Target: a minimum direct gap of 0.96 eV for BiSb3Te3S3 (single layer), within 0.01 eV. Setting varied: biaxial strain in its plane. Each run is calculated with PBE in VASP 6.6.1. Runs are available only at the following settings: 0, +1.5, +3 and +6 %.

The search starts at 0 %, where the result is 1.07 eV. With the first run at an end of the range and its value too high, only one direction is left to explore. The workflow continues with +1.5 %: 1.04 eV. The last two runs define a straight line that meets the target at about +5.5 %. The nearest possible setting, +6 %, yields 0.86 eV. The linear estimate from the last two runs is about +3.5 %. The run at +3 %, the closest available setting, gives 0.96 eV. That lies within the tolerance, which ends the search.